Screening crystals that contain arsenic for a target maximum zone-centre phonon frequency without LO shift

Among 13 crystals that contain arsenic, one with a maximum zone-centre phonon frequency without LO shift of 207 cm⁻¹ (tolerance 10 cm⁻¹) is sought. Candidates are calculated one after the other with PET-MAD-S 1.6+D3(BJ) in UPET.

Known values of the mean atomic mass for the candidates are collected in this table.

| candidate | mean atomic mass (u) |
|---|---|
| Al2SbAs (P3m1) | 63 |
| Si3As4 (P31c) | 55 |
| K4Ag2BiAs (Amm2) | 82 |
| AlIn6As7 (R3m) | 89 |
| InAs (zinc blende) | 95 |
| AuAsF4 (Cmmm) | 58 |
| GaIn2As2N (I-4m2) | 77 |
| Al2In2BAs5 (Cm) | 67 |
| GaInAsN (P3m1) | 68 |
| ZnCdAsI (R3m) | 95 |
| Sn2AsP (R3m) | 86 |
| AlIn2As2P (Cm) | 73 |
| In2AsP (P-4m2) | 84 |

The choice of candidates is guided by earlier results for crystals that contain arsenic, in which a higher mean atomic mass mostly came with a lower maximum zone-centre phonon frequency without LO shift.

The search begins with Al2SbAs. Its calculated maximum zone-centre phonon frequency without LO shift is 357 cm⁻¹.

The result lies above the target. We therefore move to a higher mean atomic mass and calculate GaIn2As2N (77 u), which yields 428 cm⁻¹.

The step to GaIn2As2N increased the distance to the target. Clearly the mean atomic mass does not account for everything, so we continue. To bring the value down, we go to a higher mean atomic mass. The candidate InAs, at 95 u, gives 211 cm⁻¹.

This crystal is the one sought, and the search ends with three runs in total.